# Finding a crystal with a required mean nearest-neighbour distance among crystals that contain gold

Our question is which of 11 crystals that contain gold has a mean nearest-neighbour distance equal to 2.88 Å, within a tolerance of 0.02 Å. We answer it by calculating one candidate at a time, with PBEsol in GPAW.

Before we begin, we collect the known values of mean atomic mass for all candidates in a table.

<table>
<tr><th>candidate</th><th>mean atomic mass (u)</th></tr>
<tr><td>CdAg2Au (Heusler)</td><td>131.3</td></tr>
<tr><td>AgAuSn3 (C2)</td><td>132.2</td></tr>
<tr><td>NaAuH2O2 (Pm)</td><td>42.3</td></tr>
<tr><td>Ag6AuPd (P4/mmm)</td><td>118.8</td></tr>
<tr><td>In4Ag3Au (P3m1)</td><td>122.5</td></tr>
<tr><td>Cu2AuSn (Ama2)</td><td>110.7</td></tr>
<tr><td>In2Ni3Au (P-6m2)</td><td>100.4</td></tr>
<tr><td>Ni5AuSn2 (Amm2)</td><td>91.0</td></tr>
<tr><td>Au2AsCl (R3m)</td><td>126.1</td></tr>
<tr><td>AlAuTe2 (R3m)</td><td>119.8</td></tr>
<tr><td>RbAu (CsCl type)</td><td>141.2</td></tr>
</table>

To choose among the candidates, we can draw on earlier results for crystals that contain gold. In these, crystals with a higher mean atomic mass mostly have a larger mean nearest-neighbour distance.

To begin with, we calculate Cu2AuSn and find a mean nearest-neighbour distance of 2.63 Å. Since the value is too low, the next candidate should have a higher mean atomic mass. We take In4Ag3Au (122.5 u) and find 2.87 Å. Since the value lies within the tolerance, this is the crystal we set out to find. In total the search required two runs.